Finding the pressure at which AlGaInN3 (Cmc2_1) reaches a set lattice parameter c

This search looks for the pressure at which the lattice parameter c of AlGaInN3 (Cmc2_1) equals 5.25 Å within 0.01 Å. Each run is a PBEsol calculation in VASP. Runs are possible at 0, 2.5, 5 and 10 GPa, and at no settings outside this list.

The first run, at 0 GPa, gives 5.31 Å. At this point the result was too high. It is known that pressure usually shortens the lattice parameters, so the next run used 5 GPa and gave 5.26 Å. This result is close enough to the target of 5.25 Å, and I end the search after two runs.